**Share of Br replaced by I needed for a given formation energy in Cs2LiSbBr6 (Amm2)**

At what share of Br replaced by I does the formation energy of Cs2LiSbBr6 (Amm2) come to -1.35 eV/atom, within a tolerance of 0.01 eV/atom? Calculations with PET-OMat-S in UPET 0.3.1 are used to find out. For this question the available runs cover 0, 16.7, 66.7, 83.3 and 100 % only.

A first calculation at 83.3 % returns -1.14 eV/atom. The result is above what is sought. To learn which way the setting should change, a second calculation is done at 100 %, which gives -1.10 eV/atom.

This went the wrong way. At 66.7 %, on the other side, the result is -1.20 eV/atom. Taking a straight line through the previous two runs, the target falls at about 17 %, and the closest setting that can be used, 16.7 %, produces -1.35 eV/atom. This meets the target of -1.35 eV/atom within the tolerance, and the search is complete.